# How to pick, from crystals of space group I-4, a crystal with a given transverse speed of sound

Suppose we need a crystal with a transverse speed of sound of 3.1 km/s, within 0.1 km/s, and we have 15 crystals of space group I-4 to choose from. The transverse speed of sound is calculated with MACE-MPA-0 in MACE, one candidate at a time. Before calculating anything, we collect the known mean atomic mass of every candidate in a table.

```
candidate   mean atomic mass (u)
SiGe5N8                     35.9
Na2GaInS4                   44.8
Be2SiSnP4                   36.1
Ta5Nb5Si6                   96.1
AlSbO4                      35.5
La8SnPb5                   161.9
Cd4SiGeO8                   48.5
AlAgSnTe4                  109.1
AlGa4Sb5                    91.5
Ag2ReTcO8                   52.2
La8Sn5Pb                   136.6
In2CdTe4                   121.8
AlCuHg2Se4                 100.9
Mg2SiSnP4                   39.9
Si4GeSnC2                   41.0
```

Earlier results for crystals of space group I-4 show that those with a higher mean atomic mass mostly have a lower transverse speed of sound, and we can use this to guide our choice.

For Be2SiSnP4, the first candidate, the result is 3.8 km/s.

To bring the value down toward the target, we pick a crystal with a higher mean atomic mass, namely Ag2ReTcO8 with 52.2 u. It yields 1.2 km/s.

A linear estimate from the last two results gives a mean atomic mass of about 40.4 u. The closest remaining candidate is Mg2SiSnP4, at 39.9 u. The result is 3.2 km/s.

This crystal therefore meets the target of 3.1 km/s within the tolerance, and the search stops after three runs.